Calculations with PBE, run in VASP, are used to find the biaxial strain in the (001) plane that gives PdPt3Si4 (Pm) a volume per atom of 15.158 Å³ within 0.020 Å³. Runs may be made at -2.4, -1.6, -0.8 and 0 %. No other settings are possible.

Starting at 0 %, the result is 15.294 Å³.

It is known that stretching a crystal usually gives it more volume. With the current value too high, this points to -0.8 % as the next setting, which gives 15.168 Å³. This value meets the tolerance, and no further runs are needed.